# Search over pressure for a target lattice parameter b in NaScHf2O6 (Pmm2)

The question here is at which pressure the lattice parameter b of NaScHf2O6 (Pmm2) reaches 8.10 Å, within 0.01 Å. We answer it with calculations using PBEsol in VASP 6.6.1. Results can be looked up for the settings 0, 1.5, 3 and 4.5 GPa, but not for any intermediate setting.

A first calculation at 0 GPa yields 8.16 Å. The value so far is too high. Since pressure usually shortens the lattice parameters, the next run moves to 3 GPa, which gives 8.10 Å. With this result the target of 8.10 Å is met, and the search ends.